Finding a crystal with a given substitution energy among tin-doped crystals

Goal: one of 14 tin-doped crystals with a substitution energy of 1.46 eV, within 0.10 eV. Candidates are calculated singly with r2SCAN in the unnamed code. The table gives the change in volume per atom of each candidate, taken from earlier calculations.

\begin{tabular}{lrrr}
\hline
candidate & crystal structure & defect & change in volume (\%) \\
\hline
Al2CoAg & P4/mmm & Sn-doped, cell of 32 atoms & 2.0 \\
V2O3 & R-3c & Sn-doped, cell of 40 atoms & 1.9 \\
TiPt3 & Cu3Au type & Sn-doped, cell of 32 atoms & 1.2 \\
NiSi & P2\_13 & Sn-doped, cell of 32 atoms & 2.9 \\
CrBO3 & R-3c & Sn-doped, cell of 40 atoms & 3.4 \\
Na3SbSeS3 & R3m & Sn-doped, cell of 32 atoms & -1.0 \\
GeO2 & P4\_12\_12 & Sn-doped, cell of 24 atoms & 3.6 \\
Ti2GaC & P6\_3/mmc & Sn-doped, cell of 32 atoms & 1.1 \\
Mg2GeO4 & spinel & Sn-doped, cell of 56 atoms & 1.5 \\
Sc2Ge2Te4Se & Cm & Sn-doped, cell of 36 atoms & 2.0 \\
Al3GaSb2AsP & Pm & Sn-doped, cell of 32 atoms & 0.0 \\
La2MgZn3Al4 & P-4m2 & Sn-doped, cell of 30 atoms & 1.2 \\
HfSi2 & Cmcm & Sn-doped, cell of 30 atoms & 1.9 \\
Ag2GeS3 & Cmc2\_1 & Sn-doped, cell of 36 atoms & 1.5 \\
\hline
\end{tabular}

Earlier results for tin-doped crystals show that those with a larger change in volume per atom mostly have a higher substitution energy. I use this to choose the next candidate.

I start with Sn-doped Na3SbSeS3, which gives 0.47 eV.

Below the target. A crystal with a larger change in volume per atom comes next, Sn-doped Al3GaSb2AsP with 0.0 %, giving 1.41 eV.

That matches the target of 1.46 eV within the tolerance, and I stop after two runs.